Matching a desired bulk modulus among crystals of three elements

Among 11 crystals of three elements, the search looks for one whose bulk modulus comes to 222 GPa, give or take 8 GPa, calculating candidates one by one with PET-MAD-S 1.6 in UPET. For every candidate, the volume per atom is known from previous calculations, as the following table shows.

```
candidate,volume per atom (Å³)
YScF6 (Fm-3m),18.38
W5Si2Ge (Ima2),14.48
TaAlC2 (R-3m),10.43
CuAu2Sn (P4mm),17.87
BaSrF4 (P4/nmm),17.95
AlGa5As6 (P31m),22.85
VWGe4 (C2/m),14.70
Al2CuRh (P3m1),13.96
MgPb3Se4 (R-3m),27.21
SiGeSn2 (R3m),28.18
ReWO6 (P4/mmm),13.41
```

Earlier results for crystals of three elements offer a useful guide: among them, a larger volume per atom mostly goes with a lower bulk modulus. That pattern shapes the choice of which candidate to try. The search starts with SiGeSn2, which gives 50 GPa. Being too low, the result points towards a smaller volume per atom, so W5Si2Ge is tried next. Its volume per atom is 14.48 Å³, and it yields 250 GPa. A linear estimate places the target at a volume per atom of around 16.40 Å³, so the next candidate is CuAu2Sn, whose volume per atom is 17.87 Å³. It gives 97 GPa. A straight line through the last two results puts the target at a volume per atom of about 15.10 Å³. Of the crystals left, VWGe4 comes closest with 14.70 Å³, and it gives 156 GPa. After four runs, the search ends without a match. Judging by the results gathered so far and the rule that steered the search, the crystal we are looking for should have its volume per atom somewhere between 14.48 Å³ and 14.70 Å³, yet none of the candidates still untried falls in that window. The nearest result came from W5Si2Ge, at 250 GPa.